Among 10 crystals of space group Cmc2_1 that contain oxygen, we look for a band gap of 4.04 eV, to within 0.20 eV, running AM05 in SIESTA for one candidate after another.

Listed below is the mean nearest-neighbour distance for each candidate, taken from earlier calculations.

```
candidate  mean nearest-neighbour distance (Å)
Na2SiO3                                 1.8603
Na2GeO3                                 1.9524
MgZn2O3                                 1.9744
MgHg2O3                                 2.0544
Na2NiO2                                 2.0584
MgTi2O5                                 1.9185
SiSb2O5                                 1.8730
Li2SiO3                                 1.7389
Ti2N2O                                  1.8454
Si2N2O                                  1.6788
```

For crystals of space group Cmc2_1 that contain oxygen, a larger mean nearest-neighbour distance has mostly gone with a smaller band gap in earlier results. The choice is guided by that.

A first calculation, for Si2N2O, returns 5.30 eV.

Since the result exceeds the target, Li2SiO3 follows, with a larger mean nearest-neighbour distance of 1.7389 Å, and yields 5.13 eV.

With the value too high, Na2SiO3 is tried next for its larger mean nearest-neighbour distance of 1.8603 Å. Result: 4.00 eV.

The search ends here, after three runs: this crystal meets the target, 4.04 eV.